The question is which of 12 films with (001) faces has a surface energy of 2.26 J/m², within 0.06 J/m². The surface energy is calculated with rigid-ion Morse in LAMMPS, one candidate at a time. Below is the mean nearest-neighbour distance of each candidate, taken from earlier calculations.

```
candidate,crystal structure,film,mean nearest-neighbour distance (Å)
SrZnO2(001),Pnma,16.9 Å,2.0934
Mg5Zn2O7(001),C2/m,13.2 Å,2.0455
ZrO2(001),P2_1/c,5.3 Å,2.0320
CoO(001),rock salt,8.4 Å,2.1158
BaO(001),rock salt,11.0 Å,2.7506
Al2O3(001),C2/m,10.9 Å,1.7149
Mg4ZnO5(001),Immm,15.1 Å,2.0779
Ge2SnO6(001),C2/c,5.3 Å,1.7937
MgZr2O5(001),Cmcm,5.2 Å,1.9975
SnO2(001),rutile,8.0 Å,1.9672
Sc2SnO5(001),Cmcm,10.4 Å,2.0065
MgO(001),rock salt,6.3 Å,2.1148
```

The choice of candidates rests on earlier results for films with (001) faces: those with a larger mean nearest-neighbour distance mostly have a lower surface energy. For MgZr2O5(001), the first candidate, the result is 2.56 J/m². The result is above the target, so I took CoO(001), with a larger mean nearest-neighbour distance of 2.1158 Å. It gives 1.00 J/m². The last two results give a linear estimate of about 2.0202 Å for the mean nearest-neighbour distance. Among the remaining candidates, ZrO2(001) is nearest at 2.0320 Å. It gives 2.24 J/m². This is the crystal I was looking for, so the search ends here.